Target mean nearest-neighbour distance of GaNi6Bi (Pmm2): scan over biaxial strain in the (010) plane

The question was at which biaxial strain in the (010) plane the mean nearest-neighbour distance of GaNi6Bi (Pmm2) would come to 2.524 Å, with a tolerance of 0.001 Å. Calculations with PET-OMat-S in UPET were used to answer it. The available settings were 0, +1.5, +3 and +4.5 %, and no runs were made at other values.

Starting at +3 %, the calculation returned 2.517 Å. This came out too low, but one run alone did not show the direction, so a second run followed at +1.5 %, giving 2.524 Å. This was within the tolerance, and the search ended there.